For Ni3Sn4 (C2/m), the pressure is varied until the lattice parameter a equals 12.247 Å within 0.010 Å. Each run uses SevenNet-0 in SevenNet 0.13.0. Runs are possible only at the following settings: 0, 1.5, 3 and 6 GPa.

The first run, at 0 GPa, gives 12.270 Å. So far the result is too high. It is known that pressure usually shortens the lattice parameters. The next setting is therefore 3 GPa, and it yields 12.158 Å.

With the target bracketed by 0 GPa and 3 GPa, the setting 1.5 GPa is tried next and gives 12.211 Å. Final state of the search: no setting within the tolerance. The results for the neighbouring settings 0 GPa and 1.5 GPa enclose 12.247 Å. Of the two, 0 GPa comes closest, at 12.270 Å. The straight-line estimate for reaching the target is about 0.6 GPa.

The table that follows summarizes every run, in the order in which it was made.

```json
[
  {"pressure (GPa)": 0, "a (Å)": 12.270},
  {"pressure (GPa)": 3, "a (Å)": 12.158},
  {"pressure (GPa)": 1.5, "a (Å)": 12.211}
]
```